On the biaxial strain in the (010) plane required for a chosen minimum direct gap in Al3In5N8 (C2/m)

At which biaxial strain in the (010) plane does the minimum direct gap of Al3In5N8 (C2/m) come to 1.79 eV, within 0.02 eV? This question is addressed by SCAN calculations performed with VASP. All structures had been optimised with r2SCAN before the present calculations. Runs are available exclusively at -0.5, 0, +0.5 and +1 %, and no intermediate settings were examined.

An initial run at 0 % yields 1.70 eV. As the result lies below the target and the direction of change is not yet known, a second calculation is carried out at +0.5 %. It gives 1.60 eV. From a linear estimate through the last two points, the target should lie at roughly -0.45 %. At -0.5 %, the closest available setting, we obtain 1.80 eV. As this matches 1.79 eV within the tolerance, the procedure is complete after three runs.